The question here concerns Zn3Pt3Sn2 (Pm): what shear strain between [010] and [100] brings its mean nearest-neighbour distance to 2.659 Å, give or take 0.001 Å? Calculations with PET-OMat-S, carried out in UPET 0.3.1, provide the answer. For this question we are restricted to runs at 0, +1.2, +2.4 and +3.6 %.

Starting at 0 %, we obtain 2.668 Å. The first run already used a setting at one end of the available range, and its value came out too high. Only settings on one side of it are therefore left to try, so the search moves on to +2.4 %, which gives 2.659 Å. The result is close enough to the target value of 2.659 Å to fall within the tolerance, and the search is complete after two runs.